# A search for work function among sheets that contain titanium

Among 11 sheets that contain titanium, which one reaches a work function of 5.33 eV, within 0.03 eV? Calculations with PBE in Quantum ESPRESSO go through them one at a time.

Here is the mean nearest-neighbour distance for each candidate, taken from earlier calculations.

```
candidate     mean nearest-neighbour distance (Å)
HfTiTe2Se2                                   2.67
TiWSe2S2                                     2.46
ZrTiSe4                                      2.61
TiPtSe4                                      2.55
ZrTiTe2Se2                                   2.68
TiSe2                                        2.56
TiMoTe4                                      2.76
TiMoTe3Se                                    2.66
TiReSe4                                      2.53
Ti2ReSn2Se10                                 2.58
TiSnSe4                                      2.61
```

Earlier results for sheets that contain titanium show that those with a larger mean nearest-neighbour distance mostly have a smaller work function, which helps guide the choice.

For the first candidate, TiWSe2S2, the calculated work function is 5.78 eV.

Too high, so the next pick has a larger mean nearest-neighbour distance. That is Ti2ReSn2Se10, at 2.58 Å, and it comes out at 5.52 eV.

Using a linear estimate, a mean nearest-neighbour distance of about 2.67 Å should hit the target. The best match left is HfTiTe2Se2, with 2.67 Å, and its result is 4.97 eV.

Below target. Next is ZrTiSe4, chosen for its smaller mean nearest-neighbour distance (2.61 Å), and it gives 5.31 eV.

This crystal meets the target, so the search is done.